**Searching cadmium-doped crystals for a given maximum gap near the Fermi level**

Our goal is to find, among 12 cadmium-doped crystals, a crystal with a maximum gap near the Fermi level of 0.69 eV, to within 0.10 eV. The maximum gap near the Fermi level is calculated with r2SCAN+rVV10 in the unnamed code, one candidate at a time.

From earlier calculations, we already know the distance to the site's neighbours of each candidate:

| candidate | crystal structure | defect | mean distance to neighbours (Å) |
|---|---|---|---|
| GeBi2Te4 | R-3m | Cd-doped, cell of 28 atoms | 3.0809 |
| MgZnGeSnO6 | R3 | Cd-doped, cell of 40 atoms | 2.1380 |
| GaSb | zinc blende | Cd-doped, cell of 54 atoms | 2.7316 |
| SnSe2 | CdI2 type | Cd-doped, cell of 27 atoms | 2.7710 |
| YGaO3 | Pnma | Cd-doped, cell of 40 atoms | 2.1594 |
| ScAlGaInO6 | R3 | Cd-doped, cell of 40 atoms | 2.2027 |
| GeSe | Pnma | Cd-doped, cell of 32 atoms | 2.6520 |
| MgMnCr4Se8 | F-43m | Cd-doped, cell of 28 atoms | 2.7412 |
| InAlN2 | P3m1 | Cd-doped, +1.5% biaxial strain in the (0001) plane, cell of 36 atoms | 2.2024 |
| Li2O | Pnma | Cd-doped, cell of 48 atoms | 2.3402 |
| AlIn3N4 | P-43m | Cd-doped, cell of 32 atoms | 2.2357 |
| PbTe | rock salt | Cd-doped, cell of 32 atoms | 3.1217 |

For cadmium-doped crystals, earlier results suggest that a larger distance to the site's neighbours mostly goes with a smaller maximum gap near the Fermi level. That tells us which candidate to try. We start with Cd-doped Li2O, and its maximum gap near the Fermi level comes out as 3.20 eV. The result exceeds the target, so a larger distance to the site's neighbours is needed. Cd-doped GeBi2Te4 has 3.0809 Å and gives 0.91 eV. The result exceeds the target. The next choice, Cd-doped PbTe, has a larger distance to the site's neighbours of 3.1217 Å and gives 0.68 eV. This is the one, so we stop the search here.